For Na2ReI6 (single layer), we search for the share of I replaced by Br that brings the lattice parameter a to 7.1771 Å, within 0.0300 Å. Each run uses PBEsol in VASP. Only the settings 0, 33.3, 50, 83.3 and 100 % are available for a run, and the search stays within them.

We start at 33.3 % and obtain 7.3854 Å. This is too high, and a single run does not show which way to go. A second run at 0 % gives 7.5776 Å. A linear estimate from the last two runs puts the target near 69 %. We run the nearest available setting, 83.3 %, and obtain 7.1639 Å. This meets the target of 7.1771 Å within the tolerance, after three runs in total.